**Adjusting thickness of a film with (11-20) faces to reach a target ionisation energy in Zn2SeS (P3m1)**

We want the thickness of a film with (11-20) faces at which Zn2SeS (P3m1) has an ionisation energy of 6.15 eV, to within 0.01 eV. The runs below use PBE in VASP 6.6.1. Keep in mind that the calculations are available at 3.9, 5.9, 7.9 and 9.9 Å and at no other settings.

Run 1 is at 7.9 Å and yields 6.02 eV. Too low. One run is not enough to know which way to go, so the next run is at 3.9 Å. It gives 6.15 eV. That meets the target within the tolerance, which ends the search after two runs.